Which strain along [001] under uniaxial stress gives Zr2CN (P4/mmm) the wanted density

Search over the strain along [001] under uniaxial stress for Zr2CN (P4/mmm), target density 6.943 g/cm³, tolerance 0.010 g/cm³. Method MACE-MPA-0, program MACE. The calculations can be done at -3, -1.5, 0, +1.5 and +3 % and at no other settings.

At +1.5 % the first run gives 6.816 g/cm³.
So far the value is too low. The next run uses 0 %, chosen because stretching a crystal usually lowers its density. It gives 6.880 g/cm³.
A linear estimate gives about -1.5 %. Run at -1.5 %, nearest possible: 6.945 g/cm³.
The target was 6.943 g/cm³, and this result is within tolerance. Done.